The task is to find, among 13 crystals that contain aluminium, one with an elastic constant C11 of 197.88 GPa ± 7.00 GPa. The candidates are calculated one after another with PBE in VASP 6.6.1.

The table below gives the formation energy of every candidate, taken from earlier calculations.

<table>
<tr><th>candidate</th><th>formation energy (eV/atom)</th></tr>
<tr><td>TaAl3 (I4/mmm)</td><td>−0.3201</td></tr>
<tr><td>Al2BiAs (P-4m2)</td><td>−0.1527</td></tr>
<tr><td>Al2NiRu (Heusler)</td><td>−0.6822</td></tr>
<tr><td>AlIn4As4P (R3m)</td><td>−0.2702</td></tr>
<tr><td>Al3AsN2 (P3m1)</td><td>−0.7108</td></tr>
<tr><td>TaAlWMo (F-43m)</td><td>0.0697</td></tr>
<tr><td>Al2PtRh (P4/mmm)</td><td>−0.9957</td></tr>
<tr><td>AlMo3 (Cu3Au type)</td><td>0.0658</td></tr>
<tr><td>Al2GaInSb4 (P-42m)</td><td>−0.1442</td></tr>
<tr><td>Li2AlTl (Heusler)</td><td>−0.1278</td></tr>
<tr><td>Sc2AlN3 (P-3m1)</td><td>−1.6165</td></tr>
<tr><td>Zr3Al (Cu3Au type)</td><td>−0.3046</td></tr>
<tr><td>Al3In2SbAs4 (R3m)</td><td>−0.3018</td></tr>
</table>

For crystals that contain aluminium, earlier results suggest that a higher formation energy usually comes with a lower elastic constant C11, so the choice follows that trend. First, Al2GaInSb4 is calculated, with an elastic constant C11 of 69.86 GPa. A candidate with a lower formation energy should bring the value up. The next one is Al3AsN2, whose formation energy is −0.7108 eV/atom, and it gives 174.21 GPa. Joining the last two results by a straight line gives a formation energy of about −0.8393 eV/atom for the target. Among those left, Al2PtRh is closest, at −0.9957 eV/atom, and it gives 200.08 GPa. Its result lies within the tolerance, so this is the crystal that was looked for.